### Finding the pressure at which YSc2TiO6 (R32) reaches a target lattice parameter c

We want a lattice parameter c of 13.2956 Å for YSc2TiO6 (R32), within 0.0400 Å. The setting to change is the pressure. All runs are PBE calculations in VASP. The choice is limited to 0, 5, 10 and 15 GPa. A run at a setting in between is not possible.

We begin with 15 GPa and obtain 13.2132 Å.

With the value too low, and knowing that pressure usually shortens the lattice parameters, we choose 5 GPa. This run gives 13.6652 Å.

Since the target falls between the results at 5 GPa and 15 GPa, we go to 10 GPa. There we obtain 13.4249 Å.

So none of the available settings works. The results for the neighbours 10 GPa and 15 GPa enclose 13.2956 Å, yet both lie outside the tolerance. The nearer one is 15 GPa, with 13.2132 Å. A straight line through both results reaches 13.2956 Å near 13.1 GPa.